A search among crystals that contain tin for a chosen mean nearest-neighbour distance

Calculations in Quantum ESPRESSO with LDA give the mean nearest-neighbour distance of one candidate at a time. The search covers 15 crystals that contain tin. The target is 1.7973 Å, within 0.0400 Å. Known beforehand is the mean atomic mass of each candidate:

| candidate | structure | mean atomic mass (u) |
|---|---|---|
| K2SnBi2S6 | P-31m | 73.4 |
| SnO2 | fluorite | 50.2 |
| SnSiO4 | Cmmm | 35.1 |
| Sc3SnC | Pm-3m | 53.1 |
| ZrSnPb2O6 | P4/mmm | 72.0 |
| PtSn | NiAs type | 156.9 |
| Ge2SnPb | P-4m2 | 117.8 |
| SnSb | rock salt | 120.2 |
| HfSnS4 | P-3m1 | 70.9 |
| Pd2GeSn | Pmn2_1 | 101.0 |
| Si2GeSnC2 | P3m1 | 45.3 |
| PtSn4 | Ccce | 134.0 |
| CaSnO2 | P4mm | 47.7 |
| Mg2Sn | antifluorite | 55.8 |
| YPd2Sn | Heusler | 105.1 |

Earlier results for crystals that contain tin show a trend. Those with a higher mean atomic mass mostly have a larger mean nearest-neighbour distance. This guides the choice.

The search begins with Si2GeSnC2. It gives 1.9759 Å.

The value is above the target. Next is SnSiO4, with a lower mean atomic mass of 35.1 u. It gives 1.8234 Å.

This is within the tolerance. It is the crystal we were looking for.